At which shear strain between [001] and [110] does the mean nearest-neighbour distance of SrMoO4 (I4_1/a) reach 1.940 Å, within 0.001 Å? We answer this with MACE-MPA-0 calculations in MACE. The calculations can be set up for the following settings and no others: 0, +1.5, +3 and +4.5 %.

The first run, at +4.5 %, gives 1.934 Å. The first result, taken at an end of the range, was too low. This leaves only one direction open. Running with +3 % gives 1.937 Å. A straight line through the last two runs reaches the target at about +1.5 %. The nearest available setting is +1.5 %, which gives 1.940 Å. This falls within the tolerance. The search is complete after three runs.